## Finding the biaxial strain in the (010) plane that gives Ga2O3 (C2/m) a chosen volume per atom

At which biaxial strain in the (010) plane does the volume per atom of Ga2O3 (C2/m) reach 10.80 Å³, within 0.03 Å³? Calculations with PBEsol in the unnamed code answer this. Calculations are available only at -1.5, 0, +1.5 and +3 %.

The search starts at 0 %, which gives 10.56 Å³.

The value so far is too low. Since stretching a crystal usually gives it more volume, the next setting is +3 %, which gives 11.02 Å³.

A straight line through the last two runs reaches the target at about +1.6 %. The nearest available setting, +1.5 %, gives 10.79 Å³.

The search therefore ends, since the result is within the tolerance.